For Fe9CoPd2 (P4/mmm), the question is which biaxial strain in the (001) plane gives a density of 8.945 g/cm³, within 0.004 g/cm³. Calculations with PBEsol, run in VASP, are used to answer it. Keep in mind that runs exist only for -0.75, 0, +0.75 and +1.5 %, so the answer must be one of these settings.

A first calculation at 0 % yields 8.976 g/cm³. Because stretching a crystal usually lowers its density, a result that is too high tells us which side to search on. The next run uses +1.5 % and gives 8.923 g/cm³. A linear estimate from the last two results puts the target near +0.88 %. We run the closest available setting, +0.75 %, and obtain 8.948 g/cm³. This is close enough to 8.945 g/cm³ to stop, after three runs in total.